The aim is to find the thickness of a film with (10-11) faces that brings the surface energy of AlGaO3 (R-3) to 1.647 J/m² with a tolerance of 0.005 J/m². Calculations are carried out at the PBE level in VASP 6.6.1. The search is restricted to the discrete settings 4.1, 8.1, 12.2 and 16.3 Å.

The first calculation, at 8.1 Å, gives 1.583 J/m². With the result too low and only one point available, the trend cannot be inferred, so we also calculate at 4.1 Å, obtaining 1.078 J/m². The direction of the last step was incorrect. Reversing to 16.3 Å gives 1.646 J/m². The target is reproduced within the tolerance, and the search terminates at this point.